## A crystal with a chosen formation energy among crystals that contain zinc

The goal here is to find, among 13 crystals that contain zinc, one with a formation energy of -0.8395 eV/atom, within 0.0800 eV/atom. Candidates were calculated one after another with r2SCAN+D3(BJ) in the unnamed plane-wave code. The mean atomic mass of every candidate is already known and is listed below.

| candidate | structure | mean atomic mass (u) |
|---|---|---|
| Zn2AlAgSe2S2 | Fmm2 | 61 |
| ZnS | R3m | 49 |
| Zn2SiO4 | Pbam | 32 |
| Zn2Ge2AsP3 | C2 | 55 |
| Zn3CdSe2S2 | R3m | 66 |
| ZnSn2O3 | P2_1/m | 58 |
| InGaZnO4 | R3m | 45 |
| ZnGa2O4 | spinel | 38 |
| ZnSn3O4 | Pmm2 | 61 |
| K2MgZnF6 | Fm-3m | 28 |
| MgZnCdO3 | Cm | 42 |
| HfZnO3 | R-3 | 58 |
| ZnS | zinc blende | 49 |

The choice is guided by earlier results for crystals that contain zinc. In these, crystals with a higher mean atomic mass mostly also have a higher formation energy.

A first calculation for InGaZnO4 yields a formation energy of -1.9078 eV/atom. Since the value is too low, the next candidate should have a higher mean atomic mass. That is Zn2AlAgSe2S2, at 61 u, and it yields -0.8652 eV/atom. So this is the crystal we were after, and no further candidates need checking.